The task is to find the pressure at which MoSiC2 (P3m1) has a mean nearest-neighbour distance of 1.911 Å, within 0.002 Å. I use r2SCAN calculations in the unnamed plane-wave code for it. Keep in mind that the setup allows 0, 4, 8, 12 and 16 GPa and nothing else.

At 0 GPa, the first run comes out at 1.932 Å. So far the value comes out too high. I choose 4 GPa next because pressure usually brings the atoms closer together, and it gives 1.921 Å. A straight line through the last two results points to about 7.6 GPa. I run 8 GPa, the closest setting available, and it gives 1.911 Å. This meets the target 1.911 Å within the tolerance, so no further runs are needed.